The question is at which strain along [1-100] under uniaxial stress the uniaxial stress of CaMg9Co2 (P6/mmm) reaches 0.53 GPa, within 0.06 GPa. I answer it with PBE calculations in SIESTA. My calculations are restricted to the settings -1.6, -0.8, +0.8 and +1.6 %, so I cannot evaluate any value in between.

I begin with a run at −1.6 % and obtain −0.64 GPa. The last run left the value too low. Given that more stretching needs more tensile stress, the next setting should be +0.8 %. With it I get 0.23 GPa. The linear estimate from the last two runs is about +1.63 %. The closest setting is +1.6 %. It gives 0.56 GPa. This is close enough to 0.53 GPa, so no further run is needed.